In this exercise, the effective electron mass of 14 crystals that contain magnesium is calculated one at a time with r2SCAN in VASP until one comes within 0.04 mₑ of 1.14 mₑ. For each candidate, the minimum direct gap was obtained in earlier calculations. The values are collected here.

| candidate | minimum direct gap (eV) |
|---|---|
| Y2Mg3P4 (P-43m) | 2.1 |
| MgCdS2 (R3m) | 2.4 |
| MgSnO2 (Pmmn) | 2.2 |
| Mg2TiO4 (I-42d) | 4.9 |
| MgZnCd2S4 (Cm) | 2.2 |
| Mg2SiO4 (Pnma) | 5.7 |
| MgSiO3 (Cm) | 2.1 |
| Mg4Te3Se (P-4m2) | 2.8 |
| MgCdO2 (R3m) | 1.2 |
| Lu2MgO4 (I4/mmm) | 4.1 |
| BaMgCl2F2 (Cm) | 5.7 |
| Mg3Zn3Cd2Se8 (Cmm2) | 2.1 |
| MgCdO2 (I-42d) | 1.7 |
| K2MgC2O6 (R-3m) | 4.8 |

Earlier results for crystals that contain magnesium show that those with a larger minimum direct gap mostly have a larger effective electron mass, and this guides the choice.

1. The first candidate is MgSnO2, with an effective electron mass of 0.51 mₑ.
2. The result is too low, so the search moves to a larger minimum direct gap. For Mg4Te3Se, with 2.8 eV, the value is 0.24 mₑ.
3. Contrary to the rule of thumb, the result for Mg4Te3Se lies further from the target, which shows that minimum direct gap is not all that matters. We carry on. With the value below the target, Lu2MgO4 is chosen for its larger minimum direct gap of 4.1 eV. It yields 0.51 mₑ.
4. Since the result is too low, we pick a crystal with a larger minimum direct gap, namely Mg2TiO4 (4.9 eV), and get 3.49 mₑ.
5. A straight line through the last two results puts the target at a minimum direct gap of about 4.3 eV. Among the candidates left, K2MgC2O6 comes nearest (4.8 eV), and it gives 1.13 mₑ.

The search among the candidates therefore ends with this crystal, whose result lies within the tolerance.